Using PBE in the unnamed code, we calculated the net spin moment per atom for one candidate at a time in order to find which of 8 films that contain niobium reaches 0.337 μB within 0.020 μB.

The table below gives the density of states near the Fermi level of every candidate as known from previous calculations.

\begin{tabular}{lrrr}
\hline
candidate & crystal structure & film & DOS within 0.2 eV of the Fermi level (states/eV per atom) \\
\hline
TiNbO4(100) & I-4m2 & 5.9 Å & 0.317 \\
Nb2Ni5Mo3Si5(110) & – & 10 Å, Nb at the surface & 0.908 \\
TiTa3NbC5(100) & – & 9 Å, Ti at the surface & 0.365 \\
NbFe6Ge6(10-11) & P6/mmm & 11.5 Å & 0.914 \\
Nb3Co8(100) & C2/m & 4.0 Å & 1.327 \\
NbMnSi2Ge2(100) & – & 8 Å, Si at the surface & 0.647 \\
NbMnGe2Pb2(100) & – & 8 Å, Pb at the surface & 0.840 \\
NbCrP(001) & Pnma & 3.7 Å & 0.960 \\
\hline
\end{tabular}

Among films that contain niobium, earlier results show that a higher density of states near the Fermi level generally goes with a larger net spin moment per atom. This trend guided the choice of candidates. NbFe6Ge6(10-11) was calculated first, with a net spin moment per atom of 0.959 μB. To lower the value, a candidate with a lower density of states near the Fermi level was selected. TiNbO4(100), with 0.317 states/eV per atom, gave 0.056 μB. Since the value was too low, NbMnSi2Ge2(100) was calculated next, its density of states near the Fermi level of 0.647 states/eV per atom being higher. The result was 0.292 μB. The result lies below the target. The next candidate, NbMnGe2Pb2(100), has a higher density of states near the Fermi level (0.840 states/eV per atom) and gave 0.365 μB. The search was therefore concluded without a match. The results, taken together with the guiding rule, place the density of states near the Fermi level of the sought crystal between 0.647 states/eV per atom and 0.840 states/eV per atom, whereas no remaining candidate lies in that interval. Of the crystals examined, NbMnGe2Pb2(100) came nearest, with 0.365 μB.